## The biaxial strain in the (110) plane that gives TiO2 (I4_1/amd) a chosen strain normal to the plane

For TiO2 (I4_1/amd), the aim is to locate the biaxial strain in the (110) plane at which the strain normal to the plane equals -0.5 % within 0.1 %. The runs below were done with PBEsol in VASP 6.6.1. For this question the available runs cover -1, -0.5, +0.5 and +1 % only.

The search begins at +1 %, where the result is -1.1 %. The value so far is too low, and since a crystal that is stretched in a plane usually gets thinner across it, the next setting to try is +0.5 %, which gives -0.5 %. This result lies within the tolerance, and the search ends.